The task is to identify, among 14 crystals that contain oxygen, a crystal whose refractive index at 589 nm with excitons equals 2.11 within 0.03. Calculations are performed with HSE06+BSE in VASP for one candidate at a time. All calculations start from crystal structures that had been relaxed beforehand with HSE06.

The table below gives the known mean atomic mass of all candidates.

| candidate | structure | mean atomic mass (u) |
|---|---|---|
| LaLuAl2O6 | P-3m1 | 46.4 |
| SrHfO3 | R-3c | 62.8 |
| ZrSiO4 | F-43m | 30.6 |
| Li6PBrO5 | F-43m | 17.9 |
| Ba2SnO4 | I4/mmm | 65.3 |
| YInO3 | R3c | 50.3 |
| K3SbO4 | P-43n | 37.9 |
| BaZrO3 | cubic perovskite | 55.3 |
| SiO2 | C2/m | 20.0 |
| BaTiO3 | R3m | 46.6 |
| ZrGeO4 | I4_1/a | 38.0 |
| BaSrHf2O6 | Imm2 | 67.8 |
| SrHf2PbO6 | Imm2 | 74.8 |
| BaSnO3 | cubic perovskite | 60.8 |

For crystals that contain oxygen, earlier results indicate that a higher mean atomic mass mostly comes with a higher refractive index at 589 nm with excitons, so the next candidate is picked accordingly. We begin with SiO2, and the calculation gives 1.75. This is too low, so the next candidate should have a higher mean atomic mass. We choose LaLuAl2O6, whose mean atomic mass is 46.4 u, and obtain 2.01. By a straight line through the last two results, the target lies near a mean atomic mass of 56.6 u. BaZrO3 comes closest among the rest (55.3 u) and gives 2.24. The straight line through the last two results hits the target near 50.3 u in mean atomic mass. Of the crystals left, YInO3 is nearest, with 50.3 u. It comes out at 2.10. This crystal thus meets the target within the tolerance, which concludes the search after four runs.